The task is to find the biaxial strain in the (001) plane that brings the in-plane stress of PtSnTe2S2 (P2/m) to -1.1 GPa, within 0.1 GPa, with PBEsol calculations in GPAW. Runs could be performed at -1.5, -0.75, +0.75 and +1.5 % and at no other settings.

The first run, at -0.75 %, gives -0.6 GPa. The result is too high, and because more stretching needs more tensile stress, the search moves to -1.5 %, where the value is -1.1 GPa. This is close enough to the target, and two runs suffice.